For ZnCdTe2 (P3m1), the aim was to find the biaxial strain in the (0001) plane at which the mean nearest-neighbour distance came to 2.6818 Å, to within 0.0010 Å. This was done by calculations with bond-order, using LAMMPS. No settings other than -0.8, 0, +0.8 and +1.6 % could be used for the runs.

The search began at 0 %, where the value came out at 2.6781 Å. So far the result had been too low. It is known that stretching a crystal usually moves its atoms apart. The search therefore moved to +0.8 %, and this gave 2.6847 Å. Neither of the neighbouring settings 0 % and +0.8 % gave a result within the tolerance, although the target of 2.6818 Å lay between them. Of the two, +0.8 % was closer, with 2.6847 Å. By a straight line between the results, the target corresponded to about +0.45 %.